This section seeks the biaxial strain in the (001) plane at which CsSnBrCl2 (P4/mmm) attains a band gap of 1.21 eV, to within 0.02 eV, using HSE06@PBE as implemented in GPAW. The calculations start from crystal structures that had already been relaxed with r2SCAN. Calculations are available only at 0, +1, +2 and +3 %, so the answer can be given only in terms of these settings.

The search begins at 0 %, where the calculation yields 1.06 eV. The opening run used a setting at the limit of the range, and its value turned out to be too low. This left only one side of the range open, so the search moved on to +2 %, where the value was 1.36 eV.

A straight line through the last two runs reaches the target at about +1.0 %. The nearest available setting is +1 %, which gives 1.22 eV. No further calculation is required, as this result already lies within the tolerance.